**Finding the biaxial strain in the (0001) plane at which CdSnO3 (R-3) reaches a target minimum direct gap**

The aim is to find the biaxial strain in the (0001) plane at which the minimum direct gap of CdSnO3 (R-3) equals 1.04 eV to within 0.01 eV. I use PBEsol+D3 calculations carried out with SIESTA 5.4.2. I could only run calculations at -1.5, -1, -0.5 and 0 %, so the answer is restricted to these settings.

At 0 %, the first calculation yields 0.99 eV. My first result, obtained at one limit of the settings, was below the target. With only one direction left to explore, I ran −1 % next and obtained 1.06 eV. Drawing a straight line through the two most recent results, I place the target at about −0.71 %. The calculation at −0.5 %, the closest setting available, yields 1.03 eV. This is close enough to 1.04 eV to meet the tolerance, and I stopped there.